We search 10 crystals that contain zinc for a Debye temperature of 397 K within 10 K. The Debye temperature of each candidate is calculated separately with PBEsol in VASP. The table gives the known mean atomic mass for every candidate.

```
candidate,structure,mean atomic mass (u)
ZnHg2Te3,I-4m2,142
LiZnF3,Pnma,26
BaZn,CsCl type,101
ZnCdO2,P4/mmm,52
MgZnCd4S6,P3m1,61
MgZn2Cd2Te5,Imm2,102
SrCaZnN2,Cmcm,44
Zn2AsH,P4/mmm,52
ZnGaAu,half-Heusler,111
ZnAlSbTe,R3m,85
```

Among crystals that contain zinc, a higher mean atomic mass mostly goes with a lower Debye temperature. This is known from earlier results. We use it to choose the next candidate.

1. The first candidate is MgZnCd4S6, with a Debye temperature of 243 K.
2. The result is below the target. A lower mean atomic mass is chosen next: LiZnF3, with 26 u, which gives 436 K.
3. Drawing a straight line through the last two results gives a mean atomic mass near 33 u. SrCaZnN2, with a mean atomic mass of 44 u, is the nearest candidate left and yields 396 K.

This crystal is the one that was sought. Its value matches the target of 397 K within the tolerance.